# Dependence of the minimum direct gap of ZrS2 (CdI2 type) on the strain along [1-100] under uniaxial stress

For ZrS2 (CdI2 type), the strain along [1-100] under uniaxial stress is varied until the calculated minimum direct gap equals 1.750 eV within 0.007 eV. All runs use r2SCAN+D3(BJ) in VASP. Calculations are available only at the settings 0, +0.5, +1 and +1.5 %.

At 0 %, the first calculation yields 1.807 eV.

First run: extreme setting, value too high. Only the settings on one side remain, so +0.5 % comes next. Result: 1.771 eV.

A straight line fitted to the previous two runs crosses the target at about +0.79 %. The next calculation uses the closest available setting, +1 %, and yields 1.734 eV.

The search ends without a suitable setting. The target of 1.750 eV falls between the results for the neighbouring settings +0.5 % and +1 %, yet both lie outside the tolerance. The nearest result is that of +1 %, at 1.734 eV, and linear interpolation places the target at about +0.78 %.

For reference, the runs described above are given below in the order in which they were made.

| strain (%) | minimum direct gap (eV) |
|---|---|
| 0 | 1.807 |
| 0.5 | 1.771 |
| 1 | 1.734 |